## Screening films with (001) faces that contain copper by density of states near the Fermi level

Among 12 films with (001) faces that contain copper, we want one whose density of states near the Fermi level is 0.917 states/eV per atom, within 0.020 states/eV per atom. The density of states near the Fermi level comes from PBEsol calculations in GPAW, one crystal at a time.

We already know the mean nearest-neighbour distance of every candidate from earlier calculations:

| candidate | crystal structure | film | mean nearest-neighbour distance (Å) |
|---|---|---|---|
| Al2Cu(001) | – | 13 Å, Cu at the surface | 2.602 |
| CoNi2CuPt(001) | – | 12 Å, Pt at the surface | 2.444 |
| CuAu2(001) | C2/c | 11.4 Å | 2.703 |
| CuAg(001) | P4/nmm | 14.3 Å | 2.582 |
| Al4NiCu(001) | – | 13 Å, Ni at the surface | 2.528 |
| Mg3Cu2O5(001) | – | 10 Å, Cu at the surface | 2.106 |
| Cu2Pt(001) | P2_1/m | 12.8 Å | 2.556 |
| Cu3Au2(001) | C2/m | 16.7 Å | 2.565 |
| ZnAlCu3(001) | – | 8 Å, Zn at the surface | 2.458 |
| MgCuAs(001) | P4/nmm | 12.5 Å | 2.598 |
| Ni2Cu3(001) | C2/m | 10.6 Å | 2.416 |
| Cu2Au2SnSb(001) | – | 13 Å, Sb at the surface | 2.701 |

Earlier results for films with (001) faces that contain copper show a pattern. Those with a larger mean nearest-neighbour distance mostly have a lower density of states near the Fermi level. This guides our choice.

The search begins with Al2Cu(001), which gives 0.364 states/eV per atom. Too low. We move to a smaller mean nearest-neighbour distance and choose Ni2Cu3(001), whose mean nearest-neighbour distance is 2.416 Å. The result is 0.920 states/eV per atom. So this crystal is the one we wanted. We stop.